Picking one of the crystals of three elements by its band gap

Goal: find, among 12 crystals of three elements, one with a band gap of 4.096 eV (±0.100 eV). Each candidate is calculated in turn with GLLB-SC in GPAW 26.7.0. All structures had been relaxed with PBEsol before these runs. Candidates and their known mean atomic mass:

| candidate | mean atomic mass (u) |
|---|---|
| CdSeO3 (Pnma) | 47.9 |
| CuBS2 (I-42d) | 34.6 |
| ZnSnP2 (I-42d) | 61.5 |
| LiMgN (Pnma) | 15.1 |
| NaTaO3 (P4/mbm) | 50.4 |
| ZnSiO3 (Imm2) | 28.3 |
| SiGeO4 (P2_12_12) | 27.5 |
| RuOsP4 (P2_1/c) | 69.2 |
| ScGaN2 (P-3m1) | 35.7 |
| Zn5CdSe6 (P3m1) | 76.1 |
| Ta2Cd2O7 (Fd-3m) | 63.5 |
| BaCa2S3 (P-3m1) | 52.3 |

For crystals of three elements, previous calculations show mean atomic mass and band gap mostly moving in opposite directions: a higher mean atomic mass, a smaller band gap. The choice follows from that. First up: CdSeO3, giving 5.277 eV. Too high. A higher mean atomic mass should help, so ZnSnP2 (61.5 u) comes next and yields 1.675 eV. Linear estimate: the target sits at a mean atomic mass near 52.4 u. Of the remaining candidates, BaCa2S3 (52.3 u) is closest, giving 4.049 eV. It matches 4.096 eV, which ends the search after three runs.